Which of 9 crystals that contain selenium has a band gap of 0.29 eV, within 0.06 eV? Candidates are calculated one at a time, using PBEsol+U in Quantum ESPRESSO 7.5. Below, each candidate appears with its known mean atomic mass.

```
candidate,mean atomic mass (u)
MgZn3Se4 (P-4m2),67.0
Zn2BeSeS2 (P3m1),47.1
ZnHg3Se4 (Amm2),122.9
Al3CuAs2Se2 (P-4m2),56.5
Al3AuAs2Se2 (P-4m2),73.2
InCuSe2 (P6_3/mmc),84.1
Zn3CdSe4 (P-4m2),78.1
ZnHgSe2 (P3m1),106.0
TlCuSe2 (I-42d),106.5
```

The choice is guided by earlier results for crystals that contain selenium. There, a higher mean atomic mass usually means a smaller band gap.

TlCuSe2 is calculated first. It gives 0.00 eV. The value lies below the target. A candidate with a lower mean atomic mass is needed. ZnHgSe2, at 106.0 u, gives 0.00 eV. Too low. InCuSe2, with a lower mean atomic mass of 84.1 u, comes next. It yields 0.26 eV. This crystal meets the target of 0.29 eV. The search stops.